# Picking a crystal by substitution energy from germanium-doped crystals

Aim: find which of 14 germanium-doped crystals reaches a substitution energy of 0.39 eV, give or take 0.04 eV. Method MACE-MPA-0, program MACE, one crystal at a time.

Earlier calculations give the following distance to the site's neighbours for the candidates:

| candidate | crystal structure | defect | mean distance to neighbours (Å) |
|---|---|---|---|
| In5As4P | R3m | Ge-doped, cell of 30 atoms | 2.6341 |
| MnPTe3 | – | Ge-doped, sheet, cell of 30 atoms | 2.5269 |
| Al2InAs3 | C222 | Ge-doped, cell of 24 atoms | 2.5267 |
| Al2AsP | P3m1 | Ge-doped, cell of 36 atoms | 2.4360 |
| Sc4GaN5 | R-3m | Ge-doped, cell of 40 atoms | 2.1164 |
| AlInSbAs | R3m | Ge-doped, cell of 28 atoms | 2.5999 |
| Pt2MoSi3 | Pmc2_1 | Ge-doped, cell of 24 atoms | 2.6254 |
| Al3In2AsP4 | R3m | Ge-doped, cell of 40 atoms | 2.4261 |
| TaNb3Al12 | P2/m | Ge-doped, cell of 32 atoms | 2.8025 |
| Al3InN4 | P3m1 | Ge-doped, cell of 32 atoms | 1.9224 |
| GaAlN2 | Pmc2_1 | Ge-doped, cell of 32 atoms | 1.9063 |
| AuSn | NiAs type | Ge-doped, cell of 32 atoms | 2.9156 |
| Al5GaAs6 | Cm | Ge-doped, cell of 36 atoms | 2.4932 |
| ZnSnAs2 | I-42d | Ge-doped, cell of 32 atoms | 2.5544 |

Earlier results for germanium-doped crystals show that those with a larger distance to the site's neighbours mostly have a lower substitution energy. I use this to choose the next candidate.

1. I start with Ge-doped Pt2MoSi3: 0.59 eV.
2. Since the value is too high, I pick Ge-doped In5As4P, whose distance to the site's neighbours is larger at 2.6341 Å. Result: 0.80 eV.
3. For Ge-doped In5As4P the value went the wrong way despite its distance to the site's neighbours, so the rule of thumb does not hold every time. The search continues. Since the value is too high, I pick Ge-doped TaNb3Al12, whose distance to the site's neighbours is larger at 2.8025 Å. Result: 0.39 eV.

This is the crystal I was looking for, and the search ends after three runs.